Search for the biaxial strain in the (001) plane that gives Ga3AlAs4 (Pm) a target band gap

At which biaxial strain in the (001) plane does Ga3AlAs4 (Pm) have a band gap of 1.18 eV? A deviation of up to 0.02 eV is accepted. The search uses HSE06@PBE calculations run in GPAW 26.7.0. Structures were not relaxed in this step. They had been relaxed beforehand with PBEsol. The set of accessible settings is limited to -1, 0, +1 and +2 %.

A first run at 0 % gives 1.44 eV. The value is too high. A single run cannot show the direction. So a second run is made at +1 %, giving 1.36 eV. The last change helped but fell short. The next setting, +2 %, lies further in the same direction. It gives 1.18 eV. This matches the target of 1.18 eV closely enough. The search ends.

The table below lists all runs described above, in the order in which they were made.

| strain (%) | band gap (eV) |
|---|---|
| 0 | 1.44 |
| 1 | 1.36 |
| 2 | 1.18 |